We seek the share of Ir replaced by Cu at which Ir (fcc) has a mean nearest-neighbour distance of 2.5832 Å, within 0.0100 Å. The answer comes from r2SCAN calculations in VASP. Only the settings 0, 25, 50, 75 and 100 % are available for runs.

The first run, at 50 %, gives 2.6390 Å. This lies above the target. To learn which way to go, a second run follows at 0 %. It yields 2.7244 Å. A linear estimate from the last two runs points to about 83 %. We run the closest setting, 75 %, and get 2.5899 Å. This matches the target within the tolerance, so the search ends after three runs.